Using VASP with HSE06+D3, I determine which of 10 crystals of space group P2_1/c has a density of 2.00 g/cm³, to within 0.09 g/cm³, by calculating one candidate after another. The candidates and their known mean atomic masses:

| candidate | mean atomic mass (u) |
|---|---|
| SiH3F | 10.02 |
| GeS2 | 45.58 |
| H3C4S | 10.39 |
| CdH6C2 | 15.83 |
| GeSeS | 61.22 |
| SnS2 | 60.94 |
| SiTe2 | 94.43 |
| H4CN2O | 7.51 |
| SiS2 | 30.74 |
| C5F4 | 15.12 |

Earlier results for crystals of space group P2_1/c show that those with a higher mean atomic mass mostly have a higher density. I use this to guide the choice of the next candidate.

For the first candidate, H3C4S, the result is 1.44 g/cm³.

Too low. The next candidate has a higher mean atomic mass: SiS2 (30.74 u). The result is 2.14 g/cm³.

With the result above the target, I go to a lower mean atomic mass and calculate CdH6C2 (15.83 u). It gives 2.42 g/cm³.

The result for CdH6C2 moved away from the target, against the rule of thumb. The mean atomic mass is clearly not all that counts. I continue the search. With the result above the target, I go to a lower mean atomic mass and calculate C5F4 (15.12 u). It gives 2.02 g/cm³.

This is the crystal sought. The search is complete.